Which of these 15 films that contain silicon has a work function of 4.685 eV, within 0.030 eV? We calculate the work function for one candidate at a time, using PBE in VASP. From earlier calculations we already know the mean nearest-neighbour distance of each candidate. Here they are:

```
candidate       crystal structure                     film  mean nearest-neighbour distance (Å)
LaIrSi3(100)                 I4mm                    8.6 Å                               2.5335
Ni2SiGe(001)                    –  12 Å, Ge at the surface                               2.3134
CoAuSi2(010)               Pmn2_1                   11.0 Å                               2.3424
VPtSi(110)           half-Heusler                    8.2 Å                               2.4653
HfTiSi2(010)               Pmc2_1                    5.1 Å                               2.5169
TiPdSi2(010)               Pmc2_1                   14.4 Å                               2.4514
ZrTa2Si6(001)                C222                   13.4 Å                               2.5965
WMoSi4(010)                  Cmmm                   15.7 Å                               2.5750
NiSi(001)                   P2_13                    4.5 Å                               2.3001
TiNbSi4(110)                 F222                    6.3 Å                               2.4568
Ru2SiGe(001)                 P2_1                    9.7 Å                               2.4121
CoCuSi2(010)               Pmn2_1                   10.4 Å                               2.3107
TiCoNiSi6(100)               I4mm                    3.7 Å                               2.3583
Al3Pt4Si(001)                   –  10 Å, Si at the surface                               2.5349
TiMoSi2(100)                    –   8 Å, Ti at the surface                               2.4462
```

Here is a helpful pattern from earlier results: among films that contain silicon, the work function mostly falls as the mean nearest-neighbour distance rises. So we let the mean nearest-neighbour distance guide our choice.

1. The first candidate is TiNbSi4(110), which gives 4.160 eV.
2. We are below the target, which points to a smaller mean nearest-neighbour distance. The next candidate is CoCuSi2(010), with a mean nearest-neighbour distance of 2.3107 Å, and it gives 4.693 eV.

So this is the crystal we were looking for, and the search stops here after two runs.